At which strain along [100] under uniaxial stress does the minimum direct gap of Si3Ge3N8 (Pm) come to 4.56 eV, within 0.01 eV? This was determined from HSE06@PBE calculations in GPAW. For the geometries, we relied on an earlier relaxation with PBE. Within this study, runs can be made at -1.5, 0, +1.5 and +3 % and at no other setting.

The first run, at +3 %, gives 4.43 eV. +1.5 % was tried next, because the first run, made at the end of the range of settings, gave a value that was too low and left candidates on one side only. It gave 4.56 eV. Since this result is within the tolerance, no further runs were needed. In total, the search took two runs.